## Tuning the density of TaW2Si4Ge2 (Cm) through the strain along [100] under uniaxial stress

The question was which strain along [100] under uniaxial stress brings the density of TaW2Si4Ge2 (Cm) to 10.33 g/cm³, give or take 0.01 g/cm³. I answered it with PBEsol runs in VASP 6.6.1. We can only run it at -2, -1, 0, +1 and +2 %.

The starting point was 0 %, which gave 10.47 g/cm³. So far the value is too high. Since stretching a crystal usually lowers its density, the next setting should be +1 %. It gives 10.40 g/cm³.

From the last two runs, a linear estimate gives roughly +2.0 %. So I ran +2 %, the nearest setting. That gave 10.33 g/cm³. This lies within the tolerance of the target. The search took three runs.